**Reaching a wanted mean nearest-neighbour distance in RbAuC2N2 (R-3): a scan of the share of Au replaced by Ag**

For RbAuC2N2 (R-3), the share of Au replaced by Ag is varied until the mean nearest-neighbour distance reaches 1.627 Å within 0.001 Å, with each run calculated by PBE in VASP. At settings other than 0, 33.3, 66.7 and 100 %, no runs could be done.

Starting at 100 % gives a value of 1.631 Å. With the first run at the limit of the range and its value too high, only the settings on the far side were left to try. 33.3 % came next and gave 1.623 Å.

The last two runs give a linear estimate of about 67 %. The nearest setting to this is 66.7 %, where the result is 1.627 Å. The result lies close enough to 1.627 Å to count as a match, and the search stopped here.